# Matching a target ionisation energy within films that contain nitrogen

Task: among 14 films that contain nitrogen, find one with an ionisation energy of 4.671 eV, within 0.100 eV. I compute one candidate at a time, using SCAN in VASP. Structural relaxation was done separately, with PBE. I start from the band gaps calculated earlier for each candidate.

```
candidate          crystal structure                    film  band gap (eV)
YSc3Al2In3N9(010)                  –  7 Å, Al at the surface           1.05
YAl3N4(100)                     C2/m                  19.8 Å           1.39
YSc3Ga2In3N9(010)                  –  7 Å, Ga at the surface           0.62
AlGaPN(11-20)                   P3m1                   7.0 Å           1.81
Sc3InN4(010)                  P2_1/m                   4.9 Å           0.62
Si3N4(0001)                   P6_3/m                   4.4 Å           1.45
MgSiN2(010)                   Pna2_1                  16.2 Å           3.46
ZnCdBrN(11-20)                   R3m                   3.5 Å           0.52
Cs2TeC2SN2(100)                    –  8 Å, Te at the surface           4.09
Sc3AlN4(11-20)                  R-3m                   7.8 Å           0.57
YScInN3(010)                       –   7 Å, Y at the surface           1.57
YN(110)                    rock salt                   8.7 Å           0.20
GaInN2(11-20)                      –  7 Å, Ga at the surface           1.02
AlB2N3(100)                    I-4m2                   8.2 Å           1.87
```

Among films that contain nitrogen, a larger band gap has mostly gone with a higher ionisation energy in earlier results. This guides my choice.

1. I begin with Si3N4(0001) and get an ionisation energy of 6.072 eV.
2. That is above the target. Next is YN(110), with a smaller band gap of 0.20 eV. Result: 2.694 eV.
3. The last two results, joined by a straight line, point to a band gap of about 0.93 eV. I pick GaInN2(11-20), at 1.02 eV, and get 5.930 eV.
4. Too high. Moving to a smaller band gap, the next choice is ZnCdBrN(11-20) (0.52 eV), which yields 4.617 eV.

This is the crystal I was looking for.